I sought the biaxial strain in the (0001) plane at which the mean nearest-neighbour distance of Co3Pd (R-3m) comes to 2.5127 Å with a tolerance of 0.0005 Å, running EAM calculations in LAMMPS 22 Jul 2025 at several settings. The available data are limited to the settings -3, -2, -1 and 0 %.

I started the search at 0 %, where the value comes out as 2.5237 Å. The value so far is too high. Since stretching a crystal usually moves its atoms apart, I move to -2 %, which gives 2.5165 Å.

A linear estimate from the last two results places the target near -3.1 %. I therefore ran at -3 %, the closest setting available, which gives 2.5127 Å. This meets the target of 2.5127 Å within the tolerance, which concludes the search.